Problem: from 11 crystals that contain sulfur, find a crystal with a density of 5.97 g/cm³ (tolerance 0.10 g/cm³). The density is computed with PET-MAD-S 1.6 in UPET for one candidate at a time.

The mean atomic mass of each candidate is already known and listed below.

| candidate | mean atomic mass (u) |
|---|---|
| Ge2SnS3 (P-3m1) | 60.02 |
| Na5InS4 (P2_1/m) | 35.80 |
| HgS (rock salt) | 116.33 |
| Mg4TeSe2S (P3m1) | 51.85 |
| TiSO4 (Cmmm) | 23.99 |
| Sr2SO (R-3m) | 55.82 |
| Sn4Se5S3 (P1) | 80.49 |
| SrLi2Ta2S7 (I4/mmm) | 57.32 |
| Sb2Te2S (P2_1/m) | 106.16 |
| La2CdS4 (I-42d) | 74.07 |
| MgCu3Se2S2 (P3m1) | 54.63 |

The choice is guided by a trend seen in earlier results for crystals that contain sulfur: where the mean atomic mass is higher, the density is mostly higher.

We start with Sr2SO, which gives 4.23 g/cm³. A candidate with a higher mean atomic mass should bring the value up. The next one is Sn4Se5S3, whose mean atomic mass is 80.49 u, and it gives 4.41 g/cm³. This is too low, so a crystal with a higher mean atomic mass is taken next: Sb2Te2S, with 106.16 u. It gives 5.50 g/cm³. The result is below the target. The next candidate should have a higher mean atomic mass, and HgS (mean atomic mass 116.33 u) gives 9.10 g/cm³. Taken together, the results so far and the rule that guided the search place the wanted crystal at a mean atomic mass between 106.16 u and 116.33 u. None of the untried candidates falls in that range, so the search ends without a match. The closest result was that of Sb2Te2S, at 5.50 g/cm³.